### Locating a given density among crystals that contain arsenic

The question addressed was which of 17 crystals that contain arsenic would have a density of 4.198 g/cm³ with a tolerance of 0.100 g/cm³. Calculations with HSE06 in VASP were performed on one candidate at a time.

The following table gives the mean atomic mass of each candidate, which was known before the search began.

<table>
<tr><th>candidate</th><th>mean atomic mass (u)</th></tr>
<tr><td>HfIrAs (half-Heusler)</td><td>148.5</td></tr>
<tr><td>NaBeAs (P6_3/mmc)</td><td>35.6</td></tr>
<tr><td>Ga4SbAs3 (Pm)</td><td>78.2</td></tr>
<tr><td>Mg2AuAs (Heusler)</td><td>80.1</td></tr>
<tr><td>GaIn6As7 (R3)</td><td>91.6</td></tr>
<tr><td>ZnSiSbAs (Pc)</td><td>72.5</td></tr>
<tr><td>B2SbAs (P-4m2)</td><td>54.6</td></tr>
<tr><td>Ga2CdGeAs4 (I-42m)</td><td>78.0</td></tr>
<tr><td>In3As2P (I-4m2)</td><td>87.5</td></tr>
<tr><td>GaInAsP (P222_1)</td><td>72.6</td></tr>
<tr><td>ZnSnAsP (P-4)</td><td>72.5</td></tr>
<tr><td>MgGeSbAs (I2_12_12_1)</td><td>73.4</td></tr>
<tr><td>GaInAs2 (P4/mmm)</td><td>83.6</td></tr>
<tr><td>Ga4BiAs3 (P-43m)</td><td>89.1</td></tr>
<tr><td>Ca2AuAs (Heusler)</td><td>88.0</td></tr>
<tr><td>Al5InAs6 (P3m1)</td><td>58.3</td></tr>
<tr><td>Al4GaSb2As3 (I-4m2)</td><td>64.6</td></tr>
</table>

Among crystals that contain arsenic, a higher mean atomic mass had been found mostly to go with a higher density in earlier results. The search made use of this trend.

1. The first candidate was MgGeSbAs, whose density came out as 4.389 g/cm³.
2. To lower the result, a candidate with a lower mean atomic mass was selected, namely ZnSiSbAs (72.5 u). It gave 4.929 g/cm³.
3. The outcome for ZnSiSbAs did not follow the rule of thumb, showing that the mean atomic mass was only a partial guide, and the search continued. Being too high, the result led to the choice of Al4GaSb2As3, a crystal with a lower mean atomic mass of 64.6 u, which yielded 4.250 g/cm³.

This crystal satisfied the requirement of 4.198 g/cm³, and the search closed after three runs.